## Adjusting biaxial strain in the (001) plane in Ti2TaNbRu4 (P4/mmm) until the mean nearest-neighbour distance matches the target

I am searching for the biaxial strain in the (001) plane that brings the mean nearest-neighbour distance of Ti2TaNbRu4 (P4/mmm) to 2.727 Å, within 0.002 Å. Each run is a PET-MAD-S 1.6 calculation in UPET. My runs have to be done at one of 0, +0.8, +1.6 and +2.4 %.

I started at 0 % and got 2.696 Å. So far the result is too low. I know that stretching a crystal usually moves its atoms apart, so the next setting to try was +0.8 %. It gave 2.706 Å. By a straight line through the last two results, the target lies at about +2.48 %. I ran the nearest setting, +2.4 %, and got 2.728 Å. Close enough to 2.727 Å. Search done.